The task is to find which of 14 crystals of space group R-3m reaches a volume per atom of 7.8 Å³ ±0.7 Å³. Candidates are run one by one with rev-vdW-DF2 in Quantum ESPRESSO. Candidates and their known mean atomic mass:

```
candidate	mean atomic mass (u)
PdBr2	88.74
GaSe	74.35
InTe	121.21
AuO2	76.32
CrBC	24.94
Sb8Se9	99.11
HfSe2	112.14
Bi2Se3	130.97
Ge	72.63
Ga2GeTe4	103.21
PtSbTe3	139.93
InPbS	118.03
AlSiSe	44.68
AlGaAu6H12	64.53
```

Earlier results for crystals of space group R-3m show that a higher mean atomic mass mostly goes with a larger volume per atom, which guides the choice here.

First up: AlGaAu6H12, giving 14.1 Å³. Since the value is too high, the next candidate is AlSiSe, whose mean atomic mass is lower (44.68 u). Result: 23.7 Å³. The result of AlSiSe moved away from the target, so the mean atomic mass is only part of the picture. Since the value is too high, the next candidate is CrBC, whose mean atomic mass is lower (24.94 u). Result: 7.7 Å³. It matches 7.8 Å³, which ends the search after three runs.